Which of 11 films with (11-20) faces that contain oxygen reaches a work function of 4.733 eV, within 0.100 eV? To answer this, the work function is calculated with PBE in VASP, one candidate after another.

The table below gives the mean nearest-neighbour distance of the candidates, taken from earlier calculations.

| candidate | crystal structure | film | mean nearest-neighbour distance (Å) |
|---|---|---|---|
| CoPdO2(11-20) | R-3m | 4.3 Å | 1.879 |
| CoPtSeO(11-20) | R3m | 7.9 Å | 2.032 |
| MgNiO2(11-20) | R-3m | 9.0 Å | 2.041 |
| BaHfO2(11-20) | R3m | 3.7 Å | 2.098 |
| LiNiIO6(11-20) | P312 | 5.0 Å | 1.832 |
| CoPtO2(11-20) | R-3m | 8.6 Å | 1.912 |
| Ti5S3O2(11-20) | – | 8 Å, O at the surface | 2.246 |
| LiCoO2(11-20) | P6_3mc | 7.1 Å | 1.887 |
| EuCuO2(11-20) | R-3m | 3.7 Å | 1.895 |
| MgZnO2(11-20) | R-3m | 4.6 Å | 2.072 |
| EuMnO2(11-20) | R-3m | 3.4 Å | 2.053 |

The choice of candidates is guided by earlier results for films with (11-20) faces that contain oxygen, in which the work function is mostly smaller where the mean nearest-neighbour distance is larger.

The first crystal calculated is Ti5S3O2(11-20), which gives 3.012 eV. This falls short of the target, and the search therefore turns to a crystal with a smaller mean nearest-neighbour distance, namely BaHfO2(11-20) (2.098 Å). Its result is 2.075 eV. The result for BaHfO2(11-20) moved away from the target, contrary to the rule of thumb, which shows that the mean nearest-neighbour distance is not all that counts. The search nevertheless continues. Because the value is below the target, LiNiIO6(11-20) is tried next, since its mean nearest-neighbour distance of 1.832 Å is smaller. It returns 6.914 eV. Drawing a straight line through the two most recent results places the target near a mean nearest-neighbour distance of 1.952 Å, so CoPtO2(11-20), the closest of those left at 1.912 Å, is calculated next and yields 4.729 eV. The search therefore ends with this crystal, which matches the target of 4.733 eV after four runs.